Search over biaxial strain in the (001) plane for the density of Ti3Bi4O12 (C2/m)

Calculations with PBE in VASP 6.6.1 were used to find the biaxial strain in the (001) plane at which the density of Ti3Bi4O12 (C2/m) came to 7.69 g/cm³, to within 0.01 g/cm³. Runs were available for -0.8, 0, +0.8 and +1.6 %, and only for these.

Starting at +0.8 %, the calculation returned 7.54 g/cm³. −0.8 % was run next and gave 7.69 g/cm³. It lay on the side indicated by physics, since stretching a crystal usually lowers its density and the value so far had been too low. The result lay within the tolerance of the target, so no further runs were made.